Tuning the band gap of MgO (rock salt) by thickness of a film with (110) faces

Target: a band gap of 2.05 eV for MgO (rock salt), within 0.01 eV. Calculations with LDA in VASP 6.6.1 search over thickness of a film with (110) faces. The structures used here were relaxed with PBEsol in advance. Only the settings 6, 8.9, 11.9 and 14.9 Å are available for runs.

Run one: 11.9 Å, with 2.12 eV.

The value exceeds the target, and the right direction is not yet clear. At 8.9 Å, the result is 2.05 eV.

That is close enough to 2.05 eV, within tolerance, so no further run is made.